**Finding which of the crystals of three elements reach a wanted band gap**

Here 12 crystals of three elements are screened for a band gap of 3.7 eV, within 0.2 eV. The band gap of each candidate is computed separately with r2SCAN+rVV10 in VASP 6.6.1. The crystal structures had been relaxed with PBEsol before these calculations.

The table below gives the known mean atomic mass for every candidate.

```
candidate  structure  mean atomic mass (u)
AlIn3P4          R3m                  61.9
CoNiPt2           Cm                 126.9
Al4Sb3As       P-43m                  68.5
ZrTiSi2         Pmmn                  48.8
Pd3PtGe4          Pm                 100.6
BPO4              P1                  17.6
Y2MgGe2       P4/mbm                  69.5
Si3Ge3N8         P-6                  29.6
Ga2AsP           R3m                  61.3
GeSn3Te4         R3m                 117.4
Sc3TaO7       C222_1                  38.9
Zn2AgAu      Heusler                 108.9
```

The choice of candidates rests on earlier results for crystals of three elements. In these, the band gap is mostly smaller where the mean atomic mass is higher.

Al4Sb3As is calculated first. The result is 1.1 eV. A result that is too low calls for a lower mean atomic mass. The candidate BPO4 has 17.6 u. It yields 6.1 eV. A straight line through the last two results puts the target at a mean atomic mass of about 42.0 u. Of the crystals left, Sc3TaO7 comes nearest (38.9 u) and gives 3.9 eV. The target was 3.7 eV, and this result lies within the tolerance. This crystal is therefore the one that was sought.